# Screening films with (010) faces that contain tin for a target surface energy

Which of 8 films with (010) faces that contain tin has a surface energy of 0.33 J/m², to within 0.01 J/m²? We calculate the surface energy for one candidate at a time, using PBE in Quantum ESPRESSO. The table below lists the mean nearest-neighbour distance of each candidate, taken from earlier calculations.

```json
[
  {"candidate": "TiSnO4(010)", "crystal structure": "Cmmm", "film": "6.7 Å", "mean nearest-neighbour distance (Å)": 1.962},
  {"candidate": "In4Sn(010)", "crystal structure": "C2/m", "film": "5.3 Å", "mean nearest-neighbour distance (Å)": 3.100},
  {"candidate": "AuPdSn8(010)", "crystal structure": "C222", "film": "11.7 Å", "mean nearest-neighbour distance (Å)": 2.818},
  {"candidate": "SnS(010)", "crystal structure": "Pnma", "film": "8.1 Å", "mean nearest-neighbour distance (Å)": 2.570},
  {"candidate": "Sn3Te2(010)", "crystal structure": "P2_1/m", "film": "4.0 Å", "mean nearest-neighbour distance (Å)": 2.981},
  {"candidate": "GeSn(010)", "crystal structure": "Fmmm", "film": "8.2 Å", "mean nearest-neighbour distance (Å)": 2.724},
  {"candidate": "GeSnO4(010)", "crystal structure": "P2_1/c", "film": "4.7 Å", "mean nearest-neighbour distance (Å)": 1.887},
  {"candidate": "Sn2Pb3S5(010)", "crystal structure": "C2/m", "film": "8.4 Å", "mean nearest-neighbour distance (Å)": 2.694}
]
```

We can use earlier results for films with (010) faces that contain tin here: those with a larger mean nearest-neighbour distance mostly have a lower surface energy, so this guides the choice.

1. Our first calculation is for TiSnO4(010), and it gives 0.51 J/m².
2. That is too high, so we pick a crystal with a larger mean nearest-neighbour distance: SnS(010), whose mean nearest-neighbour distance is 2.570 Å. It gives 0.33 J/m².

This is within the tolerance, so this crystal is the one we were looking for.